Tuning the lattice parameter a of Si (diamond) by share of Si replaced by Ge

Calculations with PBE in CP2K determine the share of Si replaced by Ge at which the lattice parameter a of Si (diamond) comes to 5.690 Å, within 0.020 Å. Runs are available only at 0, 37.5, 62.5, 75 and 100 %.

A first calculation at 0 % yields 5.465 Å. Run one, at the end of the available range, fell short of the target. This left settings on a single side only. The next choice was 62.5 %, with a result of 5.647 Å. A linear estimate from the last two results puts the target near 77 %. The closest setting is 75 %, which gives 5.688 Å. The value is close enough to the target, so no further run is needed. The search took three runs.